Looking through crystals of space group P3m1 for a set value of band gap

Our target is a band gap of 1.754 eV, within 0.100 eV, among 14 crystals of space group P3m1. The band gap is calculated one crystal at a time with B3PW91 in PySCF. Before these calculations, the crystal structures were relaxed with a different method, PBEsol. We start from the known mean atomic mass of each candidate:

| candidate | mean atomic mass (u) |
|---|---|
| SiGe | 50.36 |
| Sc2AlGaN4 | 30.33 |
| Al2InAs3 | 65.59 |
| Al2SbAs | 62.66 |
| GaBSbP | 58.32 |
| InAlN2 | 42.45 |
| Al2InSb3 | 89.01 |
| Al3AsP2 | 36.30 |
| Al3SbAs2 | 58.76 |
| Al2InBi3 | 132.62 |
| Al2InP3 | 43.62 |
| Hg2TeSe | 151.94 |
| AlCuTe2 | 86.43 |
| ZnCdSe2 | 83.93 |

Among crystals of space group P3m1, a higher mean atomic mass mostly goes with a smaller band gap, according to earlier results. That helps us pick the next candidate.

1. First up is InAlN2, with a band gap of 2.446 eV.
2. Above the target, so we choose Al2SbAs, whose mean atomic mass of 62.66 u is higher, and obtain 1.357 eV.
3. Drawing a straight line through the two latest results, we expect the target near a mean atomic mass of 55.29 u. We take GaBSbP (58.32 u) and get 1.733 eV.

This is the crystal we were looking for, found after three runs.